We search 12 films that contain sulfur for a surface energy of 0.431 J/m², within 0.010 J/m², calculating one candidate at a time with PBEsol in GPAW.

Earlier calculations provide the mean nearest-neighbour distance for each of the candidates, which we collect in the table below.

```
candidate,crystal structure,film,mean nearest-neighbour distance (Å)
MgZn2S3(11-20),P3m1,3.9 Å,2.2517
Hg2TeS(11-20),R3m,8.8 Å,2.5678
HfSO(001),P2_13,5.7 Å,2.1041
Ba2Li2CS(11-20),P-6m2,4.1 Å,2.4285
TiCu4S4(001),I-42m,15.7 Å,2.2832
Ga2S3(010),Cc,6.4 Å,2.2646
Cu2GeS3(010),Cc,11.1 Å,2.2363
Pb2SeS(11-20),R-3m,8.5 Å,2.7561
Zn3SeS2(11-20),P3m1,5.8 Å,2.2902
CdHgS2(100),Pmn2_1,4.2 Å,2.4417
CuS2(001),Pa-3,8.6 Å,2.1511
Zn2CdSeS2(100),I-4m2,4.0 Å,2.3073
```

Earlier results for films that contain sulfur show that those with a larger mean nearest-neighbour distance mostly have a lower surface energy, and we use this to guide the choice of the next candidate.

TiCu4S4(001) is calculated first, and its surface energy is 0.340 J/m². Since the result is below the target, we turn to a crystal with a smaller mean nearest-neighbour distance, namely Cu2GeS3(010) (2.2363 Å). It gives 0.497 J/m². Drawing a straight line through the last two results, we expect the target near a mean nearest-neighbour distance of 2.2560 Å. The closest remaining candidate is MgZn2S3(11-20) (2.2517 Å), which yields 0.439 J/m². The search is thus finished after three runs, since this crystal is the one we set out to find.